Finding the right biaxial strain in the (0001) plane for a target in-plane stress of GeS (R3m)

The question here: at what biaxial strain in the (0001) plane does the in-plane stress of GeS (R3m) reach 0.89 GPa, within 0.20 GPa? We answer it with LDA calculations in Quantum ESPRESSO 7.5. Keep in mind that the runs are limited to -1.5, -0.75, +0.75 and +1.5 %.

Our first calculation is at +1.5 %, and it gives 1.86 GPa. So far the result is too high. We know that more stretching needs more tensile stress. That points us to -0.75 %, and this run gives -0.93 GPa. A linear estimate from the last two points puts the target near +0.72 %, so we run at +0.75 %, the closest setting, and get 0.96 GPa. This lands close enough to 0.89 GPa, and we stop.